Required strain along [001] under uniaxial stress for a given Poisson's ratio of Ca3SbN (Pm-3m)

For Ca3SbN (Pm-3m) I looked for the strain along [001] under uniaxial stress that gives a Poisson's ratio of 0.167, accepting a deviation of up to 0.001. The calculations were done with PBEsol in Quantum ESPRESSO 7.5. I can run the calculation at -1.6, -0.8, 0, +0.8 and +1.6 % and at no other setting.

My first setting was +1.6 %, which gives 0.163. I began at one end of the available settings. The value was too low, so the only settings left to try were on one side, and I continued with 0 %. It gave 0.167. The result is within tolerance of the target, so no further runs are needed. Total: two runs.